Finding the pressure that gives Pb4TeSeS2 (Pmm2) a desired density

Suppose we need the density of Pb4TeSeS2 (Pmm2) to be 8.61 g/cm³, within 0.04 g/cm³. Calculations with rev-vdW-DF2 in VASP tell us which pressure achieves this. Calculations are available only at the following settings: 0, 1, 2 and 4 GPa.

Starting at 0 GPa, the result is 7.89 g/cm³. The value so far is too low. Since pressure raises the density, the next setting to try is 2 GPa, which gives 8.31 g/cm³. Drawing a straight line through the two most recent results, the target lies at roughly 3.4 GPa. At the nearest setting, 4 GPa, the result is 8.63 g/cm³. With 8.63 g/cm³ at 4 GPa, the target of 8.61 g/cm³ is met, and the search ends after three runs.